## Looking through crystals of space group P3m1 for a given minimum optical phonon frequency

The task is to find, among 10 crystals of space group P3m1, one with a minimum optical phonon frequency of 73.01 cm⁻¹ (within 2.00 cm⁻¹). Candidates are calculated one by one using PET-OMat-S in UPET 0.3.1. We have the bulk modulus for all candidates from earlier calculations. They are listed here.

```
candidate  bulk modulus (GPa)
ZrNb4CrN6                 261
CoNiPd2                   174
TaWSi2C4                  208
Al3GaB2N6                 217
AlIn2AsP2                  60
MgZn2SeS2                  59
MnFe2Co7                   79
TiNb2MoN4                 301
MnZnCd2O4                 100
In3Bi2P                    34
```

For crystals of space group P3m1, the bulk modulus and the minimum optical phonon frequency have mostly risen together in earlier results. So we pick candidates with that in mind. The search opens with MnZnCd2O4, whose minimum optical phonon frequency is 42.37 cm⁻¹. The last result sits below the target. Next comes TaWSi2C4, with its higher bulk modulus of 208 GPa, and it gives 72.04 cm⁻¹. This is the crystal we were looking for, so the search stops here.